# Searching crystals that contain copper for a chosen band gap

The goal is a band gap of 2.823 eV, with a tolerance of 0.090 eV, among 14 crystals that contain copper. We work through them one by one with HSE12 calculations in VASP 6.6.1. One thing to keep in mind: the structures were relaxed beforehand with a different method, r2SCAN.

For each candidate the mean atomic mass is already available, as listed below.

```
candidate      structure  mean atomic mass (u)
Al4Cu4Te3SeS4         P1                 59.51
Al4Cu4TeSe3S4         P1                 53.43
Cu2HgSnSe2S2        Fmm2                 83.56
Cu2HgGeTe4         I-42m                113.84
Cu2HgSnS4          I-42m                 71.83
ZnGa2In2CuO8          Pm                 44.71
CuBSe2             I-42d                 58.07
ZnCu2GeTe4           I-4                 96.94
Al3Cu2             P-3m1                 41.61
Cu2HgGeTe2S2        Fmm2                 89.95
Cu2HgSnSe3S           Cm                 89.42
Cu2HgGeTeS3           Cm                 78.01
Cu2HgGeTe3S           Cm                101.90
Cu2HgSnSeS3           Cm                 77.69
```

So for crystals that contain copper, the earlier results suggest a rule: when the mean atomic mass is higher, the band gap is mostly smaller. We use that to pick candidates.

Let's begin with Cu2HgGeTe4. Its band gap is 0.594 eV.

Too low. We go to a lower mean atomic mass and take Al4Cu4Te3SeS4, whose mean atomic mass is 59.51 u. That gives 2.503 eV.

A linear estimate from the last two results points to a mean atomic mass of roughly 50.40 u. So we take Al4Cu4TeSe3S4, whose mean atomic mass is 53.43 u, and get 2.762 eV.

Since the result is within the tolerance of the target value, this is the crystal we wanted.